**Looking through crystals of space group I-4m2 for a crystal with a given transverse speed of sound**

Which of 17 crystals of space group I-4m2 has a transverse speed of sound of 2.65 km/s, within 0.10 km/s? We calculate the transverse speed of sound one candidate at a time with PBEsol in VASP.

Here are the candidates together with their known mean atomic mass.

```
candidate    mean atomic mass (u)
Al4GaSb2As3                  64.6
AlGa2As2N                    55.0
Sc2AgAsSe2                   71.8
Zn3SeS2                      56.5
Be2Cd3TeS4                   61.1
KLiZnTe2                     73.3
MgScSe2I                     70.8
HfPtRuSi2                   106.2
In3SbN2                      82.4
SnSiO4                       35.1
Al2InSb3                     89.0
TaSi2C3                      45.5
LaNbSi2O8                    34.7
GaB2PN2                      25.1
LuYV2O8                      41.1
SrLiGaP2                     45.2
Al2BAs2P                     40.9
```

Earlier results for crystals of space group I-4m2 show that those with a higher mean atomic mass mostly have a lower transverse speed of sound. We use this to guide the choice.

1. We start with TaSi2C3, whose transverse speed of sound comes out as 3.52 km/s.
2. We need to come down, so we try a higher mean atomic mass: Be2Cd3TeS4 at 61.1 u, which gives 1.98 km/s.
3. Linear estimate from the last two results: a mean atomic mass of about 54.3 u. The nearest remaining candidate is AlGa2As2N, with 55.0 u, and it gives 3.05 km/s.
4. The last two results, joined by a straight line, call for a mean atomic mass of about 57.3 u. We take Zn3SeS2, the nearest remaining match at 56.5 u, and get 2.63 km/s.

That meets the target of 2.65 km/s, and this crystal is the one we were after.